The task here is to pick out, from 14 crystals that contain gallium, one with a bulk modulus of 105.20 GPa to within 4.00 GPa. The bulk modulus is calculated one crystal after another, using PET-MAD-S 1.6 in UPET 0.3.1. Earlier calculations give the mean nearest-neighbour distance of every candidate, listed below.

| candidate | structure | mean nearest-neighbour distance (Å) |
|---|---|---|
| Ga5Sb4P | I-4 | 2.52 |
| GaB3P4 | P-43m | 2.05 |
| AlGa4InN6 | P3m1 | 1.95 |
| AlGa2Sb2N | I-4m2 | 2.37 |
| GaIn2Sb3 | Imm2 | 2.72 |
| GaIn3AsN3 | Pm | 2.15 |
| Ga2Tl2SeS3 | Pm | 2.48 |
| Ga2AsN | P-4m2 | 2.14 |
| AlGaAu | R-3m | 2.60 |
| AlGa2As2P | I-4m2 | 2.41 |
| GaIn3SbP3 | Pmm2 | 2.51 |
| Ga4In4Sb7As | Pm | 2.68 |
| La3Ga2InPt3 | Amm2 | 2.84 |
| Ga3InSb4 | P3m1 | 2.68 |

For crystals that contain gallium, previous results show the bulk modulus is mostly lower where the mean nearest-neighbour distance is larger. We use this to pick the next candidate.

1. First candidate: AlGa4InN6. Its bulk modulus comes out at 182.36 GPa.
2. That's too high, so next is a crystal with a larger mean nearest-neighbour distance: AlGa2As2P, at 2.41 Å. It gives 69.30 GPa.
3. Too low. Going to a smaller mean nearest-neighbour distance, I picked GaIn3AsN3 (2.15 Å), which gives 108.59 GPa.

This result fits, so this crystal is the answer and the search ends.